**Finding the thickness of a film with (11-20) faces that gives MgZnTe2 (P3m1) a chosen minimum direct gap**

For MgZnTe2 (P3m1), the question is which thickness of a film with (11-20) faces brings the minimum direct gap to 2.33 eV within 0.04 eV. Calculations with PBEsol in Quantum ESPRESSO were used to find out. Because the available runs cover just 4.4, 6.6, 8.8 and 11 Å, the question can only be answered to the resolution of these settings.

The first run, at 11 Å, gives 2.08 eV. The first run used the setting at one end of the available range, and the value it gave was too low. This meant that only the settings on one side of it were left to try, so the next run used 6.6 Å, which gave 2.35 eV. The result is within the tolerance of the target, so the search finished after two runs.